For Sr2ZrHfO6 (Fm-3m), the question is which pressure gives a band gap of 3.459 eV within 0.007 eV. Each run is a PBEsol calculation in VASP. The answer is limited to the computed settings, which are 0, 5, 10 and 15 GPa.

At 5 GPa, the starting point, the result is 3.515 eV.

This is too high, and one run does not show which way to go, so a second run is made at 15 GPa. It gives 3.597 eV.

A linear estimate through the last two points gives about -1.8 GPa, so the next run is at 0 GPa. It yields 3.463 eV.

The result lies within the tolerance, and the search stops here.

All runs described above are listed below in the order in which they were made.

| pressure (GPa) | band gap (eV) |
|---|---|
| 5 | 3.515 |
| 15 | 3.597 |
| 0 | 3.463 |